At what biaxial strain in the (0001) plane does the birefringence of CdCN2 (R-3m) come to 0.6446, within 0.0008? To answer this, we carried out r2SCAN calculations with the unnamed code. Runs could be performed only at -1, -0.5, 0, +0.5 and +1 %.

The search begins at -1 %, with a result of 0.6565.

Because the first run was made at an extreme setting and its value came out too high, the search can move in one direction only. With -0.5 %, the result is 0.6523.

Fitting a straight line to the last two points gives an estimate of about +0.42 %. The next run is at the nearest available setting, +0.5 %, and gives 0.6442.

This is within the tolerance, so the search is complete.

Each run mentioned in the text appears in the table below, arranged in the order of calculation.

| strain (%) | birefringence, extraordinary less ordinary index |
|---|---|
| -1 | 0.6565 |
| -0.5 | 0.6523 |
| 0.5 | 0.6442 |